### Nb (bcc): density of states near the Fermi level against share of Nb replaced by W

For Nb (bcc), the share of Nb replaced by W is adjusted until the calculated density of states near the Fermi level lies within 0.04 states/eV per atom of 1.37 states/eV per atom. All runs use PBEsol in the unnamed plane-wave code. Calculations are available only at the following settings: 0, 12.5, 62.5 and 100 %.

At 62.5 % the calculation yields 0.49 states/eV per atom.

This is too low. A single run does not show the direction of change, so a second run is made at 12.5 %, giving 1.18 states/eV per atom.

The last step moved in the right direction but not far enough, so the next run is at 0 %, further on. It gives 1.34 states/eV per atom.

The deviation from 1.37 states/eV per atom is within the tolerance. The search is complete after three runs.